# Finding the share of Mg replaced by Cd that gives MgZnO2 (P3m1) the wanted band gap

The task is to find out at which share of Mg replaced by Cd the band gap of MgZnO2 (P3m1) equals 0.666 eV, within 0.090 eV, using calculations with PBEsol in the unnamed plane-wave code. Only the settings 0, 33.3, 66.7 and 100 % can be used for the runs, so we have to pick from this list.

The calculation at 0 % comes first and gives 1.705 eV.

Here is what we know so far: the first run used the end of the range, and its value is too high. The remaining settings all lie on one side of it. Trying 66.7 % next, we get 0.619 eV.

This result is within the tolerance, and we are done after two runs.